For 12 crystals of space group Pmmm that contain platinum, the formation energy is computed candidate by candidate with PBEsol in VASP until one reaches -0.231 eV/atom within 0.020 eV/atom.

The volume per atom of the candidates, known from previous calculations, is listed below.

```
candidate      volume per atom (Å³)
Ti2CoCu2Pt2Ru                13.130
Fe2PdPt                      13.290
Fe2CoPt                      12.174
FeCoPdPt                     13.034
VNiPt                        12.666
Zn4Cu2AuPt                   13.577
FeCoPt2                      13.191
Fe2NiPt                      12.162
CoCu2Pt                      12.229
VPd2Pt2Ge                    15.814
Mn2Zn4FePt                   13.076
Ni2PdPt                      12.720
```

For crystals of space group Pmmm that contain platinum, a lower formation energy is mostly found together with a larger volume per atom, according to earlier results. Candidates are chosen accordingly.

The first candidate, CoCu2Pt, gives a formation energy of 0.061 eV/atom. Since the result is too high, the next candidate has a larger volume per atom. Fe2PdPt, with 13.290 Å³, gives -0.123 eV/atom. The last two points, taken as linear, give a volume per atom of about 13.913 Å³ for the target. The nearest remaining candidate, Zn4Cu2AuPt with 13.577 Å³, gives -0.235 eV/atom. With this result, the crystal matching the target of -0.231 eV/atom is found.